### A screen of crystals of space group R-3m for a target shear modulus

Using PET-MAD-S 1.6 in UPET 0.3.1, we went through 8 crystals of space group R-3m one candidate at a time, looking for one with a shear modulus of 95.4 GPa, within 3.0 GPa.

The following table collects the mean nearest-neighbour distance for each candidate, as obtained in earlier calculations.

```
candidate   mean nearest-neighbour distance (Å)
Hf3PtS8                                   2.478
Ge2SeS                                    2.749
SrPbCl4                                   3.029
Zr2HfMoF12                                2.029
BaSrCl2F2                                 2.799
Hf5GeN8                                   2.080
Ta2SiC                                    2.310
HfTaV4                                    2.662
```

Earlier work on crystals of space group R-3m shows that their mean nearest-neighbour distance and shear modulus mostly move in opposite directions: a larger mean nearest-neighbour distance tends to mean a lower shear modulus. This informs our choice.

Calculating Ta2SiC first, we find a shear modulus of 81.5 GPa. This is too low, so we turn to a crystal with a smaller mean nearest-neighbour distance: Hf5GeN8, whose mean nearest-neighbour distance is 2.080 Å. It gives 93.9 GPa. The search ends with Hf5GeN8, which gives 93.9 GPa and so meets the target after two runs.